# Selecting among crystals that contain calcium by effective electron mass

This section identifies which of 10 crystals that contain calcium reaches an effective electron mass of 0.371 mₑ to within 0.020 mₑ. Each candidate is calculated in turn with PBEsol in Quantum ESPRESSO. Earlier calculations give the band gap for every candidate, as listed in the following table.

```
candidate           band gap (eV)
Ca2SbI (R-3m)               1.009
K3Ca2SbO6 (Fddd)            2.871
RbCaI3 (Pnma)               3.364
BaCaTi2O6 (P4/mmm)          1.829
Ca4Sb2O (I4/mmm)            0.826
Ca2TiPbO6 (Fm-3m)           2.255
CaHfO2F2 (R3m)              4.703
CaMgSO (R3m)                2.122
Ba2CaTi3O9 (Cmmm)           1.805
Ca2PI (R-3m)                1.481
```

For crystals that contain calcium, earlier results indicate that the effective electron mass is mostly larger where the band gap is larger. This trend guides the search. As the first candidate, CaHfO2F2 has an effective electron mass of 1.609 mₑ. This is above the target, so a crystal with a smaller band gap is next: Ca4Sb2O, with 0.826 eV. It gives 0.204 mₑ. Linear estimation from the last two results points to a band gap of about 1.287 eV. We take Ca2PI, whose band gap of 1.481 eV is the closest available, and obtain 0.432 mₑ. Drawing a straight line through the last two points gives a band gap of about 1.306 eV for the target. Ca2SbI, with 1.009 eV, is the nearest of those left and gives 0.375 mₑ. With a result matching 0.371 mₑ, this crystal is the one sought, identified after four runs.